We determine, with PBE in VASP 6.6.1, the biaxial strain in the (001) plane at which ZrSO (P4/nmm) attains an in-plane stress of -4.9 GPa to within 0.5 GPa. The accessible settings are restricted to -1.5, -0.75, +0.75 and +1.5 %.

The first run, at +1.5 %, gives 4.4 GPa. With the value too high, the next step follows from physics: more stretching needs more tensile stress. Hence -0.75 %, giving -2.4 GPa. Linear estimation puts the target at about -1.58 %. The nearest setting available is -1.5 %, giving -4.9 GPa. The result lies within tolerance, so the search stops after three runs.

The following table collects all runs above, in order of execution.

```
strain (%),in-plane stress (GPa)
1.5,4.4
-0.75,-2.4
-1.5,-4.9
```